**The Young's modulus of crystals that contain copper: picking a crystal that meets a target**

We are looking for a Young's modulus of 192.20 GPa, within 6.00 GPa, among 14 crystals that contain copper. The Young's modulus is calculated for one crystal at a time, with PET-OMat-S in UPET.

Here is the volume per atom of each candidate, taken from earlier calculations.

| candidate | volume per atom (Å³) |
|---|---|
| AlCu2Mo3 (P4/mmm) | 14.3 |
| Ni2CuSn (Pm-3m) | 13.4 |
| GaCu4AsO8 (I-4m2) | 11.6 |
| GdCuSb (P6_3/mmc) | 22.7 |
| CoNi2Cu6Pt3 (Pmm2) | 12.6 |
| Al5Ni2Cu3 (Cm) | 13.5 |
| Al2Cu2Se3S (C2) | 21.2 |
| CuPtW6 (Pm-3) | 15.6 |
| HfTiCuP3 (Pmm2) | 15.6 |
| LaCu2 (P6/mmm) | 20.7 |
| Ti3Cu2Mo (P-3m1) | 14.9 |
| AlCo2Cu (P4/mmm) | 11.4 |
| InTlCu2Se4 (P222_1) | 26.0 |
| Cu3Ru (Cmmm) | 12.5 |

For crystals that contain copper, earlier results show the volume per atom and the Young's modulus mostly moving in opposite directions, so a larger volume per atom suggests a lower Young's modulus. That guides our choice. The first candidate is HfTiCuP3. Its Young's modulus comes out as 75.49 GPa. Being below the target, the result points to a smaller volume per atom. For GaCu4AsO8 (volume per atom 11.6 Å³), the calculation gave 98.30 GPa. This is too low, so a crystal with a smaller volume per atom is chosen next: AlCo2Cu, with a volume per atom of 11.4 Å³. It gives 191.96 GPa. So this crystal is the one we were looking for.